**Among crystals of space group R3m, a crystal with the wanted density**

Goal: find, among 13 crystals of space group R3m, a crystal whose density is 5.17 g/cm³ give or take 0.07 g/cm³. Method: MACE-MPA-0, code: MACE, one crystal per run. The candidates and their known mean atomic mass are listed in the table below.

| candidate | mean atomic mass (u) |
|---|---|
| MnZnSe2 | 70 |
| AlB3As2N2 | 30 |
| In3B2Sb4P | 88 |
| Mn2Hg2SeS3 | 86 |
| InBAsN | 54 |
| Si3Ge2C5 | 29 |
| InBP2 | 47 |
| Mg5Zn3Se8 | 59 |
| CdSnSeS | 86 |
| Si9Ge | 33 |
| Ga4InAs5 | 77 |
| V2Ga2Fe3Co | 58 |
| Ga5Sb3As2 | 86 |

A useful guide for crystals of space group R3m: in earlier results, a higher mean atomic mass mostly came with a higher density. We choose candidates with this in mind.

Our first calculation is for AlB3As2N2: 4.41 g/cm³. The result is below the target. We move to a higher mean atomic mass and pick InBP2 (47 u), which gives 4.26 g/cm³. The result for InBP2 moved away from the target, against the rule of thumb, so the mean atomic mass is not all that counts. We carry on with the search. Since we fell short, we look for a higher mean atomic mass. Mg5Zn3Se8, at 59 u, gives 4.81 g/cm³. From the two latest results, a straight line gives a mean atomic mass of roughly 67 u. Among those left, MnZnSe2 is nearest with 70 u, and its result is 4.64 g/cm³. This goes against our rule of thumb: MnZnSe2 took us away from the target. So the mean atomic mass is only a rough guide, and the search goes on. To bring the value up we choose a higher mean atomic mass: Mn2Hg2SeS3 has 86 u and gives 5.57 g/cm³. Fitting a straight line to the last two results gives an estimated mean atomic mass of 79 u. Ga4InAs5, at 77 u, is the best match left. It yields 5.13 g/cm³. That meets the target of 5.17 g/cm³ within the tolerance, and the search stops here.